A target formation energy among crystals that contain vanadium

Here are 10 crystals that contain vanadium. We want one whose formation energy comes to -0.81 eV/atom, within 0.09 eV/atom. Candidates are calculated one after another with PBEsol in GPAW 26.7.0.

For each candidate, the mean nearest-neighbour distance comes from earlier calculations. They are listed below.

\begin{tabular}{lrr}
\hline
candidate & structure & mean nearest-neighbour distance (Å) \\
\hline
Ba2TiVS6 & P-3m1 & 2.5617 \\
VGa2 & P6\_422 & 2.5701 \\
VSnPbC & P3m1 & 2.2121 \\
VMo2N3 & P-3m1 & 2.1062 \\
V2Ga5 & P4/mbm & 2.6410 \\
Hf2VC3 & P2/m & 2.2068 \\
Hf2VCN2 & I4mm & 2.1367 \\
VW2Si3Ge3 & Cm & 2.5934 \\
V2O5 & C2/c & 1.6964 \\
NaMgVO4 & Cmcm & 1.8246 \\
\hline
\end{tabular}

Among crystals that contain vanadium, a larger mean nearest-neighbour distance usually goes with a higher formation energy. The search uses this as a guide.

The search opens with NaMgVO4. Its formation energy is -2.44 eV/atom. The result is too low. The next pick is VSnPbC, with a larger mean nearest-neighbour distance of 2.2121 Å. It returns 0.77 eV/atom. A linear estimate from the last two results points to a mean nearest-neighbour distance near 2.0214 Å. The closest remaining candidate is VMo2N3, with 2.1062 Å. Its result is -0.83 eV/atom. It lies within the tolerance, so this is the crystal that was sought. The search took three runs.